# Picking a crystal by its transverse speed of sound from crystals that contain germanium

The task is to find, among 13 crystals that contain germanium, a crystal whose transverse speed of sound is 3.5 km/s within 0.1 km/s. I run SevenNet-l3i5 in SevenNet 0.13.0 for one candidate after another. The table below lists the volume per atom of each candidate, taken from earlier calculations.

| candidate | structure | volume per atom (Å³) |
|---|---|---|
| CaCdGeP2 | P6_3mc | 23.9 |
| Si3GeC2 | Imm2 | 13.7 |
| Al2Ni9Ge | P4/mmm | 11.3 |
| GeCO4 | I-4 | 11.4 |
| HfGe2SnO8 | P2 | 11.0 |
| GeCO4 | Cc | 11.5 |
| Mn2Co4HgGe | R-3m | 12.5 |
| SrAlGaGe2O8 | P3 | 15.4 |
| ZrGeO4 | P2_1/m | 12.0 |
| Hf4Si2GeSnO16 | P-4m2 | 11.8 |
| W3SiGe5 | Fmm2 | 15.1 |
| TiGeO3 | cubic perovskite | 11.7 |
| ZnIn2GeO6 | R-3 | 11.6 |

Earlier results for crystals that contain germanium show that those with a larger volume per atom mostly have a lower transverse speed of sound. I use this to choose the next candidate. I start with Mn2Co4HgGe. The calculation gives 1.9 km/s. Since the value is too low, I move to HfGe2SnO8, whose volume per atom is smaller at 11.0 Å³. The result is 3.5 km/s. So this crystal is the one I wanted, and I stop here.